Calculations at the PET-MAD-S 1.6+D3(BJ) level in UPET are used here to find at which biaxial strain in the (100) plane the volume per atom of Bi4AsTe4Cl (C2/m) equals 32.319 Å³, within 0.050 Å³. At present, the calculations can be carried out at -3, -2, -1 and 0 % only.

The search begins at 0 %, which gives 32.631 Å³. Our value at this stage is too high, and stretching a crystal usually gives it more volume. The next setting is therefore −1 %, with a result of 32.344 Å³. With this result inside the tolerance, no further runs are needed.